Determination of the biaxial strain in the (0001) plane that gives GaInN2 (R-3m) a specified volume per atom

The task is to determine the biaxial strain in the (0001) plane at which the volume per atom of GaInN2 (R-3m) reaches 10.58 Å³, within 0.03 Å³. This is addressed by calculations with PET-MAD-S 1.6 in UPET. Calculations are available only at the following settings: -3.6, -2.4, -1.2 and 0 %.

A first calculation at 0 % yields 10.98 Å³.

At this stage the result is too high. It is known that stretching a crystal usually gives it more volume. The search therefore moves to −1.2 %, where the value is 10.78 Å³.

From a straight line through the previous two points, the target should be reached at roughly −2.4 %. The next run, at −2.4 %, gives 10.58 Å³.

This satisfies the tolerance, and the search is concluded.